We seek the strain along [11-20] under uniaxial stress at which MnS (NiAs type) has a volume per atom of 15.841 Å³ (tolerance 0.020 Å³). The volume per atom is calculated with PBE, using GPAW 26.7.0. Calculations can only be run at the following settings: -2.4, -1.6, -0.8 and 0 %.

The first run, at 0 %, gives 16.103 Å³. So far the result is too high, and stretching a crystal usually gives it more volume. This points to -0.8 %, where we obtain 15.987 Å³. A straight line through the two latest results meets the target near -1.81 %, so the next run is at -1.6 %: 15.896 Å³. A linear estimate from the last two runs puts the target near -2.08 %. We take the closest setting, -2.4 %, and obtain 15.801 Å³. The target of 15.841 Å³ falls between the results for -2.4 % and -1.6 %, which are adjacent settings, yet neither result is within the tolerance. We therefore report the closest, -2.4 %, at 15.801 Å³. Linear interpolation between the two places the target at roughly -2.06 %.